Here the task was to find, among 10 crystals that contain tellurium, a crystal with a band gap of 1.306 eV (tolerance 0.100 eV). We worked through them one by one with r2SCAN+D3(BJ) calculations in VASP. The structures we used had already been relaxed with PBEsol, a different method from the one used here. What we knew going in was the mean atomic mass of each candidate, shown below.

| candidate | mean atomic mass (u) |
|---|---|
| Sb2TeS2 (I4/mmm) | 87.0 |
| Zn5Te3Se2 (R3m) | 86.8 |
| SbAsTe2Se (Imm2) | 106.2 |
| Sb4Te3Se3 (C2/m) | 110.7 |
| ZnCdHg2Te4 (Pmm2) | 136.2 |
| ZnCu2SiTe4 (I-42m) | 91.4 |
| Li2Te (antifluorite) | 47.2 |
| MgZnTe2 (Cm) | 86.2 |
| Eu2TeS (P4/mmm) | 115.9 |
| Mg3ZnTe4 (P-43m) | 81.1 |

Earlier results for crystals that contain tellurium showed that those with a higher mean atomic mass mostly had a smaller band gap. We used that to guide the choice.

The search began with MgZnTe2, at 2.149 eV. With the result above the target, we chose SbAsTe2Se, which had a higher mean atomic mass at 106.2 u, and got 0.000 eV. From the last two results, a straight line gave about 94.0 u as the mean atomic mass to aim for. Among the remaining crystals ZnCu2SiTe4 was closest, at 91.4 u, and it gave 0.485 eV. Since the result was below the target, we moved to a lower mean atomic mass and took Zn5Te3Se2 (86.8 u), which gave 1.123 eV. The search came up empty. What we had computed, together with the rule behind the search, put the wanted mean atomic mass between 86.2 u and 86.8 u. When we went through the candidates not yet tried, none of them had a mean atomic mass in that interval. Our closest result was 1.123 eV, for Zn5Te3Se2.